## Which share of Zn replaced by Mg brings the lattice parameter b of ZnSe (wurtzite) to its target value

Using PET-OMAD-S in UPET 0.3.1, we searched for the share of Zn replaced by Mg that brings the lattice parameter b of ZnSe (wurtzite) to 6.976 Å, with a tolerance of 0.020 Å. Only the settings 0, 25, 50, 75 and 100 % were available for runs, and no values between them have been computed.

At 0 %, the first calculation returned 6.886 Å. After the first run, made at an extreme of the range, came out too low, the direction of the search was fixed, and the following run at 50 % produced 7.112 Å. From a linear estimate based on the last two runs we expected the target at about 20 %, so we ran at 25 %, the closest setting available, and obtained 6.988 Å. This lies within the tolerance, so the search ended here after three runs.